## Finding the pressure that gives ZrO2 (P4_2/nmc) a target lattice parameter c

Goal: a lattice parameter c of 5.01 Å (tolerance 0.01 Å) for ZrO2 (P4_2/nmc), by adjusting the pressure. Method: SCAN+rVV10 in VASP 6.6.1. Only the settings 0, 5, 10, 15 and 20 GPa are open to me for calculations.

At 0 GPa, the first result was 5.20 Å. So far the result is too high. It is known that pressure usually shortens the lattice parameters. On that basis I continued with 10 GPa, which gave 5.09 Å. The linear estimate from the two latest runs is 17.3 GPa. Taking the nearest setting, 15 GPa, I obtained 5.04 Å. From a straight line through the last two runs I expected the target near 18.0 GPa. The run at 20 GPa, the nearest setting, gave 5.01 Å. The result lies within the tolerance of the target, so no further runs are needed.